Which of the crystals of space group C2/m that contain iron has the wanted Debye temperature

Question: which of 13 crystals of space group C2/m that contain iron has a Debye temperature of 466 K, within 5 K? The Debye temperature is calculated with PET-OMat-S in UPET 0.3.1, one candidate at a time.

The volume per atom of every candidate is known from earlier calculations and listed below.

```
candidate	volume per atom (Å³)
Fe2Ni2Mo	12.0
MnFe6	11.3
NaFeS2O8	13.1
FeNi6	10.9
FeCo2Pt3	13.7
FeCo2Ni	11.1
Fe4Co2NiPt	12.0
Fe2NiPt	12.7
FeNi2Mo2	12.8
MnFeB8	7.3
Fe5Co2	11.5
MnFe3	11.0
Fe3Ni2Pt	12.2
```

The choice is guided by earlier results for crystals of space group C2/m that contain iron: a larger volume per atom has mostly come with a lower Debye temperature.

The first candidate, Fe3Ni2Pt, gives 371 K. The result is too low. Next comes Fe5Co2, whose volume per atom is smaller (11.5 Å³). It gives 470 K. With this result the search has found its crystal, after two runs.